## Selecting one of the crystals of space group F-43m by its density

Which of 10 crystals of space group F-43m reaches a density of 8.8 g/cm³, within 0.3 g/cm³? To answer this, I computed the density of one candidate at a time with PBEsol in GPAW. The following table lists the mean atomic mass, already known for every candidate.

```
candidate,mean atomic mass (u)
BaSrMnWO6,56
ZrHfAlNi,89
AlNi2Ag,63
Li4NiF7,18
CdAg2Sn,112
TaNbW2,160
SiGeO4,27
Li2InAg,59
CsRbTlBiCl6,84
ZrHfMo4,109
```

Earlier results for crystals of space group F-43m show that those with a higher mean atomic mass mostly have a higher density. I used this trend to guide the choice of candidates.

My first calculation was for CsRbTlBiCl6, giving 3.9 g/cm³.

Since the result is below the target, the next candidate was CdAg2Sn, with a higher mean atomic mass of 112 u. This gave 9.4 g/cm³.

Drawing a straight line through the two most recent points, I expect the target at a mean atomic mass of roughly 109 u. I therefore calculated ZrHfMo4, whose mean atomic mass of 109 u is the closest left, and obtained 10.2 g/cm³.

For ZrHfMo4 the value moved away from the target rather than toward it. The mean atomic mass therefore does not account for everything, but I kept using it as a guide. Since the result is above the target, the next candidate was ZrHfAlNi, with a lower mean atomic mass of 89 u. This gave 8.7 g/cm³.

This crystal is therefore the one I was looking for.